The aim is to find the biaxial strain in the (0001) plane at which the volume per atom of Al5B2As5P2 (R3m) equals 20.428 Å³ to within 0.040 Å³. Calculations were performed with PBEsol in VASP 6.6.1. Calculations are available only at 0, +1, +2 and +3 %.

A first run was made at 0 %. It gives 19.539 Å³. Because stretching a crystal usually gives it more volume and the present value is too low, setting +2 % was taken next. It gave 20.137 Å³. A straight line through the last two runs reaches the target at about +3.0 %. The nearest available setting is +3 %, which gives 20.439 Å³. With this result inside the tolerance, the search is complete. It required three runs.